To find a minimum direct gap of 1.10 eV, within 0.04 eV, among 9 crystals of space group Amm2 that contain selenium, we evaluate the candidates one at a time with HSE06@PBE in GPAW. Before these calculations, the crystal structures had been relaxed with PBEsol. We already know the mean atomic mass of every candidate and list it below.

| candidate | mean atomic mass (u) |
|---|---|
| Zn2Cd2Te2SeS | 90.23 |
| MgZnCd2Se4 | 78.80 |
| Li4TeSeO8 | 25.88 |
| Cd7HgTe2Se6 | 107.28 |
| MgCd3Se2S2 | 72.95 |
| Zr3HfSe8 | 90.33 |
| Zn3CdSe4 | 78.05 |
| ZrHf3Se8 | 104.87 |
| MgZn2CdSe4 | 72.92 |

Among crystals of space group Amm2 that contain selenium, a higher mean atomic mass mostly goes with a smaller minimum direct gap, as earlier results show. The search uses this to pick candidates.

For the first candidate, MgZnCd2Se4, the calculation gives 1.97 eV. Since the value is too high, the search moves to ZrHf3Se8, whose mean atomic mass is higher at 104.87 u. Its result is 1.09 eV. This matches the target of 1.10 eV, and the search stops after two runs.